This search asks which of 11 films that contain tin reaches an ionisation energy of 6.317 eV, within 0.100 eV. The ionisation energy is computed for a single candidate at each step, with r2SCAN in VASP. The geometries used here come from an earlier relaxation with LDA.

Earlier work has given us the band gap for all candidates, shown in the following table.

| candidate | crystal structure | film | band gap (eV) |
|---|---|---|---|
| MgSnO3(0001) | R-3 | 18.6 Å | 3.745 |
| TiSnO4(100) | I-4m2 | 7.6 Å | 3.379 |
| Ba2SnO4(001) | – | 13 Å, Ba at the surface | 3.163 |
| GeSn(10-10) | wurtzite | 3.7 Å, H-capped | 1.597 |
| SiSn(100) | Pmma | 16.6 Å, H-capped | 0.821 |
| BaSrSnO4(001) | – | 13 Å, Sr at the surface | 3.511 |
| Sn2Pb3S5(001) | – | 15 Å, Sn at the surface | 0.727 |
| SnPb2TeSe2(110) | I4/mmm | 9.2 Å | 0.391 |
| GeSnS2(010) | Cm | 3.9 Å | 1.363 |
| BaSnPbO4(001) | – | 13 Å, Pb at the surface | 2.833 |
| NaSnP(11-20) | P6_3mc | 3.8 Å | 0.836 |

In earlier results for films that contain tin, band gap and ionisation energy mostly rise together: a larger band gap tends to mean a higher ionisation energy.

The search begins with GeSnS2(010), which gives 5.077 eV.

Since the result is below the target, we pick a crystal with a larger band gap, namely BaSnPbO4(001) (2.833 eV). It gives 5.264 eV.

We need to go up, so we try a larger band gap: BaSrSnO4(001) at 3.511 eV, which gives 4.776 eV.

The rule of thumb does not hold for BaSrSnO4(001), whose result moved away from the target. Other factors besides the band gap matter, so we carry on. With the result below the target, the next choice is MgSnO3(0001), which has a larger band gap of 3.745 eV. Its result is 6.312 eV.

That lies close enough to 6.317 eV, so this is the crystal the search was meant to find.